## Setting the mean nearest-neighbour distance of Cu2HgSnSe4 (I-42m) by varying the biaxial strain in the (001) plane

For Cu2HgSnSe4 (I-42m), the biaxial strain in the (001) plane giving a mean nearest-neighbour distance of 2.4802 Å (within 0.0010 Å) is determined by a series of r2SCAN runs in VASP. Calculations are available for -2, -1, 0, +1 and +2 % only.

The search is started at 0 %, which gives 2.4737 Å. The result is too low, and stretching a crystal usually moves its atoms apart. The next setting is therefore +1 %, for which 2.4805 Å is obtained. The target is thus met within the tolerance after two runs.